Exercise: screening crystals that contain lithium by transverse speed of sound

Among 15 crystals that contain lithium, one with a transverse speed of sound of 1.46 km/s, within 0.08 km/s, is to be found. Candidates are calculated one by one with PBEsol in VASP. The following table gives the known mean atomic mass of each candidate.

| candidate | structure | mean atomic mass (u) |
|---|---|---|
| Li3BrO | Pm-3m | 23.3 |
| LiInGe | half-Heusler | 64.8 |
| CsRbLiInCl6 | F-43m | 55.3 |
| BaSr3Li4P4 | C2/m | 46.0 |
| NaLiN2O6 | R-3 | 15.4 |
| Li2NbAgS4 | P-42m | 42.9 |
| Li9BiSb2 | Immm | 42.9 |
| LiZnN | P2_1/c | 28.8 |
| LiBiTeSe | Pmn2_1 | 105.6 |
| RbLiTa2O6 | Fm-3m | 55.0 |
| LiIn2Pd | Heusler | 85.8 |
| Li2Se | antifluorite | 31.0 |
| Na3LiAl4O8 | C2 | 19.5 |
| RbLiS | P6_3/mmc | 41.5 |
| Li2S3 | Cmc2_1 | 22.0 |

Among crystals that contain lithium, a higher mean atomic mass mostly goes with a lower transverse speed of sound, according to earlier results. This helps us choose the next candidate. A calculation for NaLiN2O6 comes first and yields 2.89 km/s. Since the value is too high, we look for a higher mean atomic mass. LiInGe, at 64.8 u, gives 2.65 km/s. This is too high, so we turn to a crystal with a higher mean atomic mass: LiBiTeSe, with 105.6 u. It gives 1.50 km/s. The result fits the target of 1.46 km/s, so this is the crystal we wanted. In all, the search took three runs.